# Finding the pressure at which NiSi2 (fluorite) reaches a given change in volume per atom

The change in volume per atom of NiSi2 (fluorite) depends on the pressure. We seek the setting that gives −4.77 %, within 0.20 %, using calculations with PBE in CP2K 2026.2. The search is restricted to the settings at which runs can be performed, namely 2, 4, 6 and 8 GPa.

We begin at 4 GPa, which yields −2.65 %.

Because the value is too high and its dependence on the setting is not yet known, a second run follows at 6 GPa. It gives −3.82 %.

From a linear estimate based on the last two runs, the target should be reached at about 7.6 GPa. The run at 8 GPa, the nearest possible setting, gives −4.91 %.

This lies within the tolerance of the target, and the search ends here after three runs.